### Screening nitrogen-doped crystals that contain oxygen for a given gap between filled and empty levels

Target: a gap between filled and empty levels of 0.5 eV, within 0.1 eV, among 14 nitrogen-doped crystals that contain oxygen. Candidates are computed one by one using r2SCAN+rVV10 in the unnamed code. The table lists the distance to the site's neighbours of each candidate, taken from earlier calculations.

| candidate | crystal structure | defect | mean distance to neighbours (Å) |
|---|---|---|---|
| Li3AsO4 | Pmn2_1 | N-doped, cell of 32 atoms | 1.960 |
| NiIClO8 | R3 | N-doped, cell of 33 atoms | 1.493 |
| Ba3SnO | Pm-3m | N-doped, cell of 40 atoms | 2.683 |
| TaNbO5 | Pm | N-doped, cell of 28 atoms | 1.990 |
| BaGeB2O6 | R-3 | N-doped, cell of 40 atoms | 1.425 |
| ZrO2 | I4_1/amd | N-doped, cell of 30 atoms | 2.167 |
| CrO3 | Ama2 | N-doped, cell of 32 atoms | 1.774 |
| BaSr2MgGe2O8 | P-3m1 | N-doped, cell of 28 atoms | 1.791 |
| MgZn3O4 | P-4m2 | N-doped, cell of 32 atoms | 1.934 |
| PbO2 | Pa-3 | N-doped, cell of 48 atoms | 2.239 |
| CrIn2TeO8 | Cmmm | N-doped, cell of 24 atoms | 1.626 |
| MgGeSn4O6 | Pmm2 | N-doped, cell of 24 atoms | 2.043 |
| RbCOF3 | P2_1/c | N-doped, cell of 24 atoms | 1.303 |
| CaV2O5 | Pmmn | N-doped, cell of 32 atoms | 1.595 |

Earlier results for nitrogen-doped crystals that contain oxygen show that those with a larger distance to the site's neighbours mostly have a smaller gap between filled and empty levels, which guides the choice.

1. The first candidate is N-doped MgGeSn4O6, with a gap between filled and empty levels of 0.0 eV.
2. Too low. Next is N-doped BaSr2MgGe2O8, with the smaller distance to the site's neighbours of 1.791 Å, giving 0.0 eV.
3. Since the value is too low, we pick N-doped CaV2O5 with its smaller distance to the site's neighbours (1.595 Å) and obtain 0.7 eV.
4. The last two results, joined by a straight line, suggest a distance to the site's neighbours of roughly 1.651 Å. The remaining candidate nearest to it, N-doped CrIn2TeO8 at 1.626 Å, yields 0.6 eV.

The result is within tolerance, so this is the crystal sought, and the search ends after four runs.